The aim here is to find the pressure at which the maximum zone-centre phonon frequency without LO shift of CaGa2P2 (P6_3/mmc) reaches 313 cm⁻¹ within 1 cm⁻¹, using PET-OMAD-S calculations in UPET. Runs are available at 0, 1, 2 and 3 GPa and at no other settings, which means the setting in question can only be one of these.

The search begins at 0 GPa, where the result is 308 cm⁻¹. With the first run placed at an extreme setting and its result too low, the remaining choices all lay on one side of it. The search therefore continued with 2 GPa, and the result there was 316 cm⁻¹. A straight line through the last two runs reaches the target at about 1.2 GPa, so the nearest available setting, 1 GPa, is taken next and gives 313 cm⁻¹. Since the value is within the tolerance, the search ends at this run, having used three runs in total.

The following table gathers these runs, ordered as they were performed.

| pressure (GPa) | max. phonon at Γ, no LO shift (cm⁻¹) |
|---|---|
| 0 | 308 |
| 2 | 316 |
| 1 | 313 |